Which of 15 crystals that contain bromine has a density of 5.76 g/cm³, within 0.20 g/cm³? To answer this, r2SCAN+D3(BJ) calculations in the unnamed plane-wave code were run for one candidate at a time.

The mean atomic mass of each candidate was already known and is listed below.

| candidate | structure | mean atomic mass (u) |
|---|---|---|
| HgH4C3Br2N | P-1 | 37.7 |
| AuBr | P4_2/ncm | 138.4 |
| In2SbBr | Cm | 107.8 |
| Ti4BrN4Cl3 | Fmm2 | 36.1 |
| Na6CdBr8 | Fm-3m | 59.3 |
| BiSeBr | Pnma | 122.6 |
| LaScBr4Cl2 | Pm | 71.8 |
| Ga2SbBr | Cm | 85.3 |
| RuC3Br2O3 | C2/m | 38.3 |
| AuBr | I4_1/amd | 138.4 |
| Bi4I3Br | Cm | 162.1 |
| TaBr3O | C2/m | 87.3 |
| NbBr3O | C2/m | 69.7 |
| IrBr3 | C2/m | 108.0 |
| C4S3Br4 | P-1 | 42.2 |

The choice of candidates followed a trend seen in earlier results for crystals that contain bromine: where the mean atomic mass was higher, the density was mostly higher as well.

1. Candidate 1, HgH4C3Br2N, gave a density of 4.10 g/cm³.
2. Below target, so the search moved to a higher mean atomic mass: LaScBr4Cl2 (71.8 u) gave 4.07 g/cm³.
3. The result for LaScBr4Cl2 moved away from the target, against the rule of thumb, so the mean atomic mass was not all that counted. The search continued. Since the value fell short of the target, IrBr3 was chosen for its higher mean atomic mass of 108.0 u. Its result was 6.80 g/cm³.
4. From the last two points, a straight line gave about 94.2 u for the mean atomic mass at the target. TaBr3O, with 87.3 u, was nearest among those left and gave 5.86 g/cm³.

It matched 5.76 g/cm³ within the tolerance, which identified it as the crystal looked for. The search took four runs.